Setting the biaxial strain in the (100) plane to get the target density for Zn3CuSn2 (Pmm2)

The question was what biaxial strain in the (100) plane brings the density of Zn3CuSn2 (Pmm2) to 7.455 g/cm³, give or take 0.009 g/cm³. I searched for the answer with LDA in SIESTA. I can't choose the setting freely. The runs can be done at 0, +0.5, +1 and +1.5 % and at no other values.

My first run, at 0 %, gave 7.635 g/cm³. The last result was too high, and since stretching a crystal usually lowers its density, +0.5 % was the sensible next setting. That run gave 7.574 g/cm³.

From a linear estimate based on the last two results, the target should lie near +1.48 %. I ran the closest available setting, +1.5 %, and got 7.450 g/cm³. This is close enough to 7.455 g/cm³, and the search ended with that run.